Using PBEsol in VASP 6.6.1, I search for the biaxial strain in the (111) plane that gives SrZrO3 (cubic perovskite) a band gap of 3.287 eV, with a tolerance of 0.020 eV. Calculations can be run at 0, +1, +2 and +3 %, but not at values in between or beyond these.

I start at +3 %, which gives 2.874 eV. Run one was made at the extreme setting and fell short of the target. With the remaining settings all on one side, +2 % came next. Its result was 3.021 eV. From the last two runs, a linear estimate gives roughly +0.2 %. I use 0 %, as close as the settings allow, and get 3.287 eV. This result is close enough to the target of 3.287 eV, and I end the search after three runs.